Question: which of the 13 crystals that contain arsenic reaches an elastic constant C13 of 42.13 GPa, within 1.00 GPa? It is answered by calculating one candidate at a time with SevenNet-0 in SevenNet.

For each candidate, earlier calculations provide the mean nearest-neighbour distance:

```
candidate             mean nearest-neighbour distance (Å)
InAs (wurtzite)                                    2.6799
SrMnNiAs2 (I-4m2)                                  2.5673
Y2Si3As4O3 (P-42_1m)                               2.0697
In2AsP (R3m)                                       2.6031
GaIn4Bi3As2 (I-4m2)                                2.7805
Fe4AsP (P4mm)                                      2.3051
Ga2In3As3N2 (R3m)                                  2.2914
AlIn2Sb2As (P3m1)                                  2.7041
AlTlAsP (P3m1)                                     2.5087
Cd2AsBr (P3m1)                                     2.6690
GaInAs2 (I-42d)                                    2.5476
FeAsO3 (R3m)                                       1.8682
Ga5AsP4 (I-4m2)                                    2.3944
```

To choose the next candidate, use the trend seen earlier for crystals that contain arsenic: those with a larger mean nearest-neighbour distance mostly have a lower elastic constant C13.

The first candidate is AlIn2Sb2As, with an elastic constant C13 of 32.23 GPa.

Too low. Next is In2AsP, chosen for its smaller mean nearest-neighbour distance of 2.6031 Å, and it gives 32.14 GPa.

The result for In2AsP moved away from the target, against the rule of thumb, so mean nearest-neighbour distance is not all that counts. The search continues. To bring the value up, AlTlAsP is taken next, since its mean nearest-neighbour distance is smaller (2.5087 Å). The result is 42.26 GPa.

This is the crystal that was looked for, so the search ends here.